The aim was to find, among 9 crystals of space group I-4m2 that contain selenium, one whose band gap is 1.00 eV to within 0.10 eV, calculating candidates one after another with GLLB-SC in GPAW. The geometries used here come from earlier relaxations with PBEsol. The mean atomic mass, already known for every candidate, is listed below.

| candidate | mean atomic mass (u) |
|---|---|
| MgHg2SeS2 | 94.76 |
| ZnCd2SeS2 | 72.22 |
| Zn3Te2Se | 88.39 |
| Zn2CdSeS2 | 64.38 |
| MgCd2SeS2 | 65.37 |
| Mg3Te2Se | 67.85 |
| MgCd2Se3 | 81.01 |
| Sc2TeSe2 | 75.09 |
| MgZn2SeS2 | 49.69 |

Since crystals of space group I-4m2 that contain selenium with a higher mean atomic mass have mostly shown a smaller band gap in earlier results, the candidates are chosen with this in mind.

We started with Zn2CdSeS2, which gives 2.54 eV. The result exceeds the target, so the next choice was MgCd2Se3, with its higher mean atomic mass of 81.01 u. It gives 2.40 eV. The value is above the target, and the next candidate therefore has a higher mean atomic mass. For MgHg2SeS2, with 94.76 u, the result is 1.03 eV. The result falls within the tolerance, so this is the crystal the search was looking for.